This search asks which of 8 point defects in crystals that contain silicon has a defect formation energy of 9.5 eV to within 0.3 eV. Candidates are calculated one by one with PBEsol, using Quantum ESPRESSO.

The maximum shift of a host atom of each candidate is known from previous calculations and is given in the table.

```
candidate   crystal structure                                                                       defect  max. shift of a host atom (Å)
SiO2                      I-4                                    O vacancy (site 1 of 2), cell of 35 atoms                           0.58
SiC                    P6_3mc                                            Si interstitial, cell of 33 atoms                           0.20
Si2Ge3SnN8                 Pm                                   Ge vacancy (site 2 of 3), cell of 27 atoms                           0.42
Si2Ge                   P-3m1  Si-on-Ge antisite, +1% biaxial strain in the (0001) plane, cell of 24 atoms                           0.04
W2Mo2Si7Ge                 Pm                                   Si vacancy (site 1 of 7), cell of 23 atoms                           0.14
GeSiC2                 P6_3mc                                            Ge interstitial, cell of 33 atoms                           2.31
Si3GeO8                  Cmmm                            Ge-on-Si antisite (site 2 of 2), cell of 24 atoms                           0.08
Ti5V3Si8                 Cmmm                                   Ti vacancy (site 1 of 3), cell of 31 atoms                           0.14
```

The choice is guided by a trend seen in earlier results for point defects in crystals that contain silicon: a larger maximum shift of a host atom mostly means a higher defect formation energy.

We start with the Ti vacancy in Ti5V3Si8, which gives 1.7 eV. This is too low, so we go to a crystal with a larger maximum shift of a host atom: the Ge interstitial in GeSiC2, whose maximum shift of a host atom is 2.31 Å. It gives 9.3 eV. This crystal is the one we were looking for.